Calculations with PW91 in GPAW are used to determine the biaxial strain in the (001) plane at which the volume per atom of In4SbAsP2 (P-4m2) equals 28.8 Å³, within 0.1 Å³. Calculations are available only at the following settings: -1.5, -0.75, 0, +0.75 and +1.5 %.

Run 1 is made at 0 % and gives 29.3 Å³.

It is known that stretching a crystal usually gives it more volume. As the value was too high, the search moved to -1.5 %, and the result was 28.8 Å³.

With 28.8 Å³ at -1.5 %, the target of 28.8 Å³ is met. In total, two runs were made.